Problem: find a crystal among 13 crystals that contain gallium with a Debye temperature of 329.5 K, within 20.0 K. Method: calculate the Debye temperature with PET-MAD-S 1.6 in UPET, candidate by candidate.

We begin from earlier calculations, which give the following volume per atom for the candidates.

| candidate | structure | volume per atom (Å³) |
|---|---|---|
| Ga2InP3 | I-4m2 | 22.0 |
| GaIn3Sb2As2 | Cm | 30.1 |
| AlGa6InSb6As2 | Imm2 | 28.2 |
| Ga5SbAs3P | Cm | 23.4 |
| GaIn3Sb4 | Pmm2 | 33.4 |
| Ga2InN3 | Immm | 10.5 |
| Ga3AsP2 | Imm2 | 21.1 |
| GaInF6 | R-3 | 12.9 |
| Sc2Ga2InN5 | R-3m | 10.8 |
| Ga5As4P | Imm2 | 22.3 |
| ScAlGaN3 | P3m1 | 9.6 |
| Y6GaInC2 | Fm-3m | 23.2 |
| Ga4SbAs4N | R3m | 21.7 |

Among crystals that contain gallium, a larger volume per atom mostly goes with a lower Debye temperature, according to earlier results. We use this to choose the next candidate. Our first choice is Y6GaInC2, and its Debye temperature is 399.0 K. Too high. A larger volume per atom should help, so the next candidate is AlGa6InSb6As2, with a volume per atom of 28.2 Å³. It gives 250.4 K. The linear estimate from the last two results is a volume per atom of about 25.5 Å³. Of the crystals left, Ga5SbAs3P, at 23.4 Å³, is nearest, and it gives 322.5 K. Since this result lies within the tolerance, this crystal is the one sought.